**On the biaxial strain in the (0001) plane at which WSe2 (P6_3/mmc) attains a prescribed band gap**

To find the biaxial strain in the (0001) plane that brings the band gap of WSe2 (P6_3/mmc) to 1.178 eV within 0.010 eV, a series of r2SCAN+rVV10 calculations was run in VASP. Calculations are, however, available only at -1.2, 0, +1.2 and +2.4 %, so the answer must be drawn from these settings alone.

The calculation at 0 % returns 1.126 eV. This is too low, and a single run does not show in which direction to proceed, so a second run is made at +1.2 %. It gives 1.092 eV. Drawing a straight line through the two most recent results, one expects the target at roughly -1.8 %. At -1.2 %, the nearest available setting, the value is 1.171 eV. This agrees with the target of 1.178 eV to within the tolerance, and the search ends after three runs.